To find a maximum zone-centre phonon frequency without LO shift of 239.97 cm⁻¹ within 40.00 cm⁻¹ among 12 crystals that contain strontium, the candidates are calculated one by one with r2SCAN in VASP 6.6.1. Earlier calculations provide the bulk modulus for all candidates. These values are collected below.

| candidate | structure | bulk modulus (GPa) |
|---|---|---|
| SrCuO2 | P4/mmm | 123.54 |
| SrTe | rock salt | 34.92 |
| SrAlGeH | P3m1 | 53.78 |
| SrO | rock salt | 93.54 |
| SrPbO3 | cubic perovskite | 128.22 |
| SrCd2As2 | P-3m1 | 53.29 |
| SrAl2 | cubic Laves | 51.73 |
| SrGa2 | P6/mmm | 47.73 |
| SrHg | CsCl type | 32.27 |
| SrH2 | Pnma | 39.64 |
| SrAuO2 | P4/mmm | 111.43 |
| SrSi2 | P4_132 | 63.47 |

For crystals that contain strontium, earlier results indicate that the bulk modulus and the maximum zone-centre phonon frequency without LO shift mostly rise together: a higher bulk modulus tends to accompany a higher maximum zone-centre phonon frequency without LO shift. The choice of candidates follows this.

Starting with SrAuO2, the maximum zone-centre phonon frequency without LO shift is found to be 549.27 cm⁻¹. To bring the value down, the next candidate is SrO, with a lower bulk modulus of 93.54 GPa. Its result is 217.36 cm⁻¹. With this result the search for a crystal matching 239.97 cm⁻¹ is complete.